# Tuning the volume per atom of ZnHgS2 (Cm) by biaxial strain in the (001) plane

Calculations with r2SCAN in VASP 6.6.1 are used to find the biaxial strain in the (001) plane that brings the volume per atom of ZnHgS2 (Cm) to 22.495 Å³, within 0.030 Å³. Calculations can be done at -0.8, 0, +0.8 and +1.6 % and at no other setting.

The first value, obtained at +1.6 %, is 22.869 Å³. It is known that stretching a crystal usually gives it more volume. With the current value too high, the search continues at +0.8 %, which yields 22.722 Å³. A linear estimate from the last two runs puts the target at about -0.44 %. The nearest available setting, -0.8 %, gives 22.420 Å³. The target is bracketed by the runs at -0.8 % and +0.8 %. A run at 0 %, in between, gives 22.574 Å³. The neighbouring settings -0.8 % and 0 % give results on either side of 22.495 Å³, but neither lies within the tolerance. The closer of the two is -0.8 %, with 22.420 Å³. A straight line between the two results reaches 22.495 Å³ at about -0.41 %.